GaSe (R3m): mean nearest-neighbour distance against biaxial strain in the (0001) plane

The biaxial strain in the (0001) plane is sought at which GaSe (R3m) has a mean nearest-neighbour distance of 2.447 Å, with a tolerance of 0.001 Å. Calculations with SevenNet-0+D3(BJ) in SevenNet decide the question. The set of permitted settings is restricted to -1.6, -0.8, 0, +0.8 and +1.6 %.

The search begins at 0 %, where the value obtained is 2.459 Å. It is known that stretching a crystal usually moves its atoms apart. With the present value too high, the next run uses −0.8 % and gives 2.453 Å. A straight line through the last two runs reaches the target at about −1.60 %. The nearest available setting is −1.6 %, which gives 2.447 Å. The tolerance is met, and no further runs are needed. The search took three runs.

The table gives every run in order of execution.

| strain (%) | mean nearest-neighbour distance (Å) |
|---|---|
| 0 | 2.459 |
| −0.8 | 2.453 |
| −1.6 | 2.447 |